# Finding the share of Pd replaced by Pt that gives Cs2Pd3Se4 (Fmmm) a target density

The target here is a density of 6.3 g/cm³ for Cs2Pd3Se4 (Fmmm), accepted within 0.1 g/cm³. Runs at different values of the share of Pd replaced by Pt are calculated with rev-vdW-DF2 in CP2K until one meets it. The set of settings for which runs can be carried out is fixed to 0, 33.3, 66.7 and 100 %.

The search starts at 100 %, where the result is 7.3 g/cm³.

With the first run at the edge of the available settings already too high, the search can only continue in one direction. It proceeds to 33.3 %, where the result is 6.3 g/cm³. That is close enough to the target of 6.3 g/cm³, and the search stops after two runs.